To find which of 9 films that contain thallium has a work function of 4.63 eV within 0.03 eV, I calculated the work function for one candidate at a time with PBEsol in GPAW. Previous calculations have already provided the mean nearest-neighbour distance of all candidates, as shown here:

```
candidate	crystal structure	film	mean nearest-neighbour distance (Å)
Tl2NiSnTe4(100)	I-42m	4.2 Å	2.745
Ta2AlGa4Tl(100)	–	8 Å, Tl at the surface	2.721
MgAlTlCu(001)	–	7 Å, Tl at the surface	2.638
In2TlSn3(010)	–	10 Å, Tl at the surface	3.153
LiTlGe(10-10)	P6_3mc	3.9 Å	2.793
Al3GaTl(001)	–	12 Å, Tl at the surface	2.826
TlBiS2(11-20)	R-3m	6.1 Å	2.827
In2TlPb3(010)	–	10 Å, Tl at the surface	3.308
Cr4AlTl(110)	–	8 Å, Tl at the surface	2.338
```

For films that contain thallium, previous results suggest that the mean nearest-neighbour distance and the work function tend to move in opposite directions. So a candidate with a larger mean nearest-neighbour distance is likely to have a smaller work function.

I started with LiTlGe(10-10), which gives 3.91 eV. To bring the value up, the next candidate needs a smaller mean nearest-neighbour distance. That is Cr4AlTl(110), with 2.338 Å, which gives 4.65 eV. So this crystal is the one, found after two runs.